Target transverse speed of sound across crystals of space group R-3m

The aim is to find, among 9 crystals of space group R-3m, one with a transverse speed of sound of 1.48 km/s, within 0.07 km/s. Candidates are calculated one by one with PET-MAD-S 1.6 in UPET. Earlier calculations provide these volumes per atom for the candidates:

```
candidate  volume per atom (Å³)
Zn6Bi3As                  25.28
NaYS2                     22.71
KYS2                      25.92
SrZrAs2                   24.99
Nb2SiC                    14.06
RbYS2                     27.44
Sr3V2O8                   14.04
Pb5Te2S3                  29.94
Cs2Rb2PCl                 45.77
```

Within crystals of space group R-3m, earlier results indicate that the transverse speed of sound is mostly lower where the volume per atom is larger. This guides which candidate comes next.

The search starts with NaYS2, which gives 3.26 km/s.

A larger volume per atom should lower the result, so Cs2Rb2PCl (45.77 Å³) follows and gives 1.39 km/s.

Below the target. Next is Pb5Te2S3, whose volume per atom is smaller at 29.94 Å³, giving 1.77 km/s.

The search ends without a match. The results so far and the rule that guided the search indicate that the wanted crystal should have a volume per atom between 29.94 Å³ and 45.77 Å³, but no untried candidate falls in that range. The closest result was that of Cs2Rb2PCl, at 1.39 km/s.